At which pressure does the lattice parameter c of TiWO5 (I4mm) come to 8.6099 Å, within 0.0900 Å? The question was answered with PBEsol calculations carried out in SIESTA. Runs are available at 0, 5, 10 and 20 GPa and at no other settings, which means the setting in question can only be one of these.

At 0 GPa, the first value obtained is 9.1730 Å.

It is known that pressure usually shortens the lattice parameters. With the current value too high, this pointed the search toward 5 GPa, and the run there gave 8.8950 Å.

Drawing a straight line through the two most recent points puts the target at roughly 10.1 GPa, and the run at 10 GPa, the nearest available setting, yields 8.5633 Å.

This lies within the tolerance, so the search ends here after three runs.